Using SevenNet-l3i5 in SevenNet, I searched 8 crystals of space group R-3m that contain tungsten for a maximum zone-centre phonon frequency without LO shift of 182 cm⁻¹, within 30 cm⁻¹, one calculation at a time.

Here is the mean nearest-neighbour distance of each candidate, as found in earlier calculations.

```
candidate	mean nearest-neighbour distance (Å)
Re2W3	2.7053
CoNiW2Si2	2.3901
TiW2B6	1.9418
NiW	2.6540
Ba3W2O8	2.0776
ZrW3C4	2.2069
Ti4AlW2Sn	2.7051
Nb2W3	2.7748
```

To pick the next candidate, I leaned on a pattern seen in earlier results for crystals of space group R-3m that contain tungsten: where the mean nearest-neighbour distance is larger, the maximum zone-centre phonon frequency without LO shift is mostly lower.

First up is Ba3W2O8, with a maximum zone-centre phonon frequency without LO shift of 840 cm⁻¹. The value is too high, so the next candidate has a larger mean nearest-neighbour distance: Nb2W3, at 2.7748 Å, giving 205 cm⁻¹. With this, the search is over: this crystal is the one I was after.